Objective: one of 11 crystals that contain nitrogen with a mean nearest-neighbour distance of 2.154 Å, to within 0.010 Å. Method: PBE in VASP, one candidate per run.

The candidates and their known mean atomic mass:

| candidate | structure | mean atomic mass (u) |
|---|---|---|
| HfTi3MoN5 | R3m | 48.81 |
| Na4PI2N | P3m1 | 48.84 |
| Ta3CrN4 | R-3m | 81.36 |
| AlGa5Sb3N3 | Pm | 65.24 |
| Ta2W4CN5 | P3m1 | 98.28 |
| MgSiGeSnN4 | P1 | 37.47 |
| VW2N3 | R32 | 76.77 |
| Sc3GaN4 | Pmm2 | 32.58 |
| HfTaCN | P4/mmm | 96.36 |
| WMo3N2 | Cm | 83.28 |
| Ga3In3B2N8 | P3m1 | 42.96 |

Among crystals that contain nitrogen, previous calculations indicate that those with a higher mean atomic mass mostly have a larger mean nearest-neighbour distance, which is used to select the next candidate.

1. For AlGa5Sb3N3, the first candidate, the calculated mean nearest-neighbour distance is 2.177 Å.
2. This is above the target, so the next candidate has a lower mean atomic mass: Na4PI2N, with a mean atomic mass of 48.84 u. It gives 2.681 Å.
3. The value for Na4PI2N does not follow the expected dependence on mean atomic mass. The search proceeds with the remaining candidates. Since the result is too high, the next candidate has a lower mean atomic mass. Sc3GaN4, with 32.58 u, gives 2.081 Å.
4. A linear estimate in mean atomic mass gives about 34.56 u. The best match left is MgSiGeSnN4 (37.47 u), with 1.903 Å.
5. The rule of thumb fails for MgSiGeSnN4, showing that mean atomic mass is an incomplete guide. Further candidates are evaluated. To bring the value up, the next candidate has a higher mean atomic mass: HfTi3MoN5 (48.81 u). The result is 2.148 Å.

This crystal is therefore identified as the one sought, and no further candidates are examined.